Using UPET 0.3.1 and PET-MAD-S 1.6+D3(BJ), we sought the share of S replaced by Te at which the lattice parameter b of MgAg2GeS4 (Ama2) comes to 8.111 Å, with a tolerance of 0.050 Å. Runs are available only at 0, 25, 62.5, 87.5 and 100 %.

A first calculation at 62.5 % yields 8.732 Å. This exceeds the target, but a single run cannot show the direction. At 0 %, the second run yields 8.102 Å. That is within tolerance, so no further run is needed. The search took two runs.